We calculate the mean nearest-neighbour distance of 10 crystals that contain scandium one by one with PBEsol in VASP 6.6.1 until one reaches 2.351 Å within 0.030 Å. For every candidate, the mean atomic mass is known in advance. The table lists it.

| candidate | mean atomic mass (u) |
|---|---|
| ScIn3N4 (Cm) | 55.68 |
| ScVAlAs (Pm) | 49.45 |
| Sc2AlInO6 (P-6m2) | 32.77 |
| CaLuScTe2Se2 (P2/m) | 96.16 |
| La3Sc2N5 (C2/m) | 57.67 |
| ScInSi2O7 (C2/m) | 29.81 |
| ScAlBi2O6 (R3m) | 58.59 |
| ScAlCu2O4 (C2/m) | 32.88 |
| Sc3AlGa4As8 (Pm) | 65.01 |
| LaSc2N3 (P-3m1) | 45.14 |

Among crystals that contain scandium, a higher mean atomic mass mostly goes with a larger mean nearest-neighbour distance, according to earlier results. The search uses this to pick candidates.

1. Our first calculation, for CaLuScTe2Se2, yields a mean nearest-neighbour distance of 2.777 Å.
2. The last value lies above the target, so the next candidate needs a lower mean atomic mass. We choose Sc3AlGa4As8 (65.01 u), which gives 2.484 Å.
3. By linear estimate from the last two results, the target lies near a mean atomic mass of 50.87 u. The closest remaining candidate, ScVAlAs at 49.45 u, gives 2.562 Å.
4. ScVAlAs does not follow the rule of thumb: its result moves away from the target. Other factors besides mean atomic mass play a part, and we keep searching. To bring the value down, we take ScAlCu2O4, a crystal with a lower mean atomic mass of 32.88 u. The result is 1.873 Å.
5. A linear estimate from the last two results suggests a mean atomic mass of roughly 44.38 u. The closest remaining candidate is LaSc2N3, with 45.14 u, whose calculation yielded 2.333 Å.

With this result the crystal matches 2.351 Å, and the search stops after five runs.